Selecting one of the crystals that contain hafnium by its minimum direct gap

A crystal with a minimum direct gap of 4.499 eV, within 0.090 eV, is sought among 9 crystals that contain hafnium. One candidate at a time is calculated with LAK in VASP. The table below gives the formation energy of each candidate. All values come from earlier calculations.

| candidate | formation energy (eV/atom) |
|---|---|
| Hf2SiGeO8 (C2/m) | −3.0216 |
| Mg2HfTiO6 (R3) | −3.4193 |
| HfSiO4 (Cmmm) | −3.2032 |
| CaHfO3 (cubic perovskite) | −3.5907 |
| ZrHf2SiO8 (P-42m) | −3.6455 |
| Sr2ZrHfO6 (P4/mmm) | −3.6754 |
| HfSi2SnO8 (I-4m2) | −2.9776 |
| ZrHfSn2O6 (P4/mmm) | −2.6279 |
| HfNiGe (half-Heusler) | −0.6919 |

The choice of candidates is guided by earlier results for crystals that contain hafnium. In these, the minimum direct gap is mostly smaller when the formation energy is higher. Candidate 1 is ZrHfSn2O6. Its minimum direct gap is 2.326 eV. Since the value is too low, Sr2ZrHfO6 is taken next for its lower formation energy of −3.6754 eV/atom. The result is 4.502 eV. The result agrees with the target of 4.499 eV within the tolerance. This crystal is the one looked for.